Which strain along [001] under uniaxial stress gives Al2SbAs (P-4m2) a volume per atom of 26.72 Å³? We accept results within 0.02 Å³. The calculations use UPET 0.3.1 with PET-OMat-S. The choice is limited to -2.4, -1.2, 0, +1.2 and +2.4 %. A run at a setting in between is not possible.

Our first calculation is at -1.2 %. It yields 26.65 Å³. With the value too low, and knowing that stretching a crystal usually gives it more volume, we choose 0 %. This run gives 26.77 Å³. So none of the available settings works. The results for the neighbours -1.2 % and 0 % enclose 26.72 Å³, yet both lie outside the tolerance. The nearer one is 0 %, with 26.77 Å³. A straight line through both results reaches 26.72 Å³ near -0.5 %.